**A chosen formation energy sought among crystals that contain titanium**

Which of 12 crystals that contain titanium has a formation energy of -2.43 eV/atom within 0.10 eV/atom? Formation energy is calculated one candidate at a time with PBE in VASP. From previous calculations, the candidates have the following volumes per atom:

```
candidate    structure  volume per atom (Å³)
Ti2Al3            R-3m                  16.9
Ti3VSi4             Pm                  14.5
SrTiO3            P4mm                  12.3
TiTaAl6         P4/mmm                  15.9
Zr2TiSiO8        P-4m2                  10.7
Ti3Co2SiGe2       Cmcm                  14.3
ZrTi3S2O6         C2/m                  13.1
LiTiNiCu          P4mm                  13.6
Li2TiCu2S4       I-42m                  18.4
TiNiRuW           P4mm                  14.3
TiPdGe          P4/nmm                  16.3
Ti3Ta3C4N2        P4mm                  10.6
```

Among crystals that contain titanium, those with a larger volume per atom have mostly had a higher formation energy in earlier results, which guides the search.

First candidate: Zr2TiSiO8, -2.82 eV/atom.

Below the target, so a larger volume per atom is tried next. SrTiO3, at 12.3 Å³, gives -3.16 eV/atom.

Against the rule of thumb, the result for SrTiO3 moved away from the target. Volume per atom alone does not decide it. Search continues. Since the target is undershot, the next candidate is LiTiNiCu, whose volume per atom is larger at 13.6 Å³, and it returns -0.13 eV/atom.

A straight line through the last two results gives a volume per atom of about 12.6 Å³. The nearest candidate left, ZrTi3S2O6 with 13.1 Å³, gives -2.46 eV/atom.

Close enough to -2.43 eV/atom, so this is the crystal sought.